This section locates, by PET-OMAD-S calculations in UPET 0.3.1, the strain along [010] under uniaxial stress for which the mean nearest-neighbour distance of Ta2SiGe (Pmm2) equals 2.6697 Å within 0.0007 Å. Calculations are available only at 0, +0.5, +1 and +1.5 %.

At +1.5 %, the first calculation yields 2.6726 Å.

It is known that stretching a crystal usually moves its atoms apart. As the result was too high, the search moved to +1 % and obtained 2.6700 Å. This value falls within the tolerance, and no further runs are needed.